We want to find the pressure at which InBr (Cmcm) has a density of 5.62 g/cm³, to within 0.04 g/cm³, using r2SCAN calculations in GPAW 26.7.0. Calculations are available only at the following settings: 0, 1.5, 3 and 4.5 GPa.

We begin at 0 GPa and obtain 5.02 g/cm³. The value so far is too low. Since pressure raises the density, the next setting to try is 3 GPa, which gives 5.64 g/cm³. This is close enough to 5.62 g/cm³ to end the search, which took two runs in total.